### Searching crystals of space group Amm2 for a given electronic permittivity

The task is to find, among 10 crystals of space group Amm2, one whose electronic permittivity is 5.52 within 0.10. The electronic permittivity comes from r2SCAN calculations in the unnamed plane-wave code, run for one candidate at a time. Earlier calculations already provide the band gap of all candidates:

| candidate | band gap (eV) |
|---|---|
| BaCaTi2O6 | 2.593 |
| Zr3HfO8 | 4.705 |
| Zr2HfTiO8 | 3.165 |
| BaCaHf2O6 | 4.315 |
| ZrTi3N4O2 | 1.061 |
| SrTiO3 | 2.348 |
| BaCaZr2O6 | 3.923 |
| Ga4AsP3 | 1.672 |
| KLaTi2O6 | 2.316 |
| SnPN3 | 1.911 |

Among crystals of space group Amm2, a larger band gap has mostly gone with a lower electronic permittivity in earlier results, so the next candidate is chosen accordingly.

1. For BaCaTi2O6, the first candidate, the result is 5.32.
2. Too low. The next candidate is SrTiO3, whose band gap is smaller at 2.348 eV, and it gives 5.50.

This is close enough to 5.52, and the search ends here after two runs.